Selection of a crystal by bulk modulus from crystals that contain boron

This search looked for a crystal among 11 crystals that contain boron whose bulk modulus came to 269.54 GPa within 8.00 GPa, calculating each candidate in turn with PET-OMAD-S in UPET. Earlier calculations had already given the volume per atom of every candidate. These values were as follows.

```
candidate  structure  volume per atom (Å³)
AlInB2N4         R3m                 9.229
GaCuBTe4         I-4                25.098
In4BP5            Cm                21.984
BP          wurtzite                11.556
B4P3N             Cm                10.115
GaBAs2          P3m1                17.897
B2PN           P-4m2                 8.655
CoB             Pnma                 7.511
Y2HfB6          R-3m                11.057
Sc2ZrB6         R-3m                 9.902
Ni2B          I4/mcm                 8.489
```

For crystals that contain boron, earlier results showed that the bulk modulus was mostly lower where the volume per atom was larger. The search made use of this.

1. The first candidate, Sc2ZrB6, gave a bulk modulus of 194.00 GPa.
2. Since the value was below the target, the search moved to a smaller volume per atom with CoB, at 7.511 Å³, which gave 318.53 GPa.
3. The linear estimate from the last two results pointed to a volume per atom of about 8.452 Å³, and Ni2B, whose volume per atom was 8.489 Å³, came closest of the remaining crystals. It gave 265.05 GPa.

The result matched the target of 269.54 GPa within the tolerance, so this crystal was the one sought.